Pressure required for a target lattice parameter a in AlRu (CsCl type)

The aim is to find the pressure at which the lattice parameter a of AlRu (CsCl type) reaches 2.994 Å, within 0.001 Å. This is determined from PET-OMat-S calculations in UPET 0.3.1. The available settings are limited to 0, 2, 4 and 6 GPa.

Starting at 4 GPa, the result is 2.985 Å. So far the result is too low. It is known that pressure usually shortens the lattice parameters. This points to 2 GPa as the next setting, and it gives 2.995 Å.

This is within the tolerance, and the search ends here. Interpolated between the runs, the setting for exactly 2.994 Å is about 2.20 GPa.